**Search over the strain along [100] under uniaxial stress for a target band gap of KMoS2 (P-1)**

The strain along [100] under uniaxial stress at which the band gap of KMoS2 (P-1) reaches 0.92 eV, within 0.01 eV, is sought by calculations with PBEsol in GPAW 26.7.0. No settings other than -2, -1, 0, +1 and +2 % were considered in the runs.

A first run at 0 % gives 0.87 eV. As the result is too low and its dependence on the setting is not yet known, +1 % is tried as a second point. It yields 0.84 eV.

A straight line through the last two runs reaches the target at about -1.7 %. The nearest available setting, -2 %, gives 0.92 eV. The target of 0.92 eV is met within the tolerance, and the search is stopped.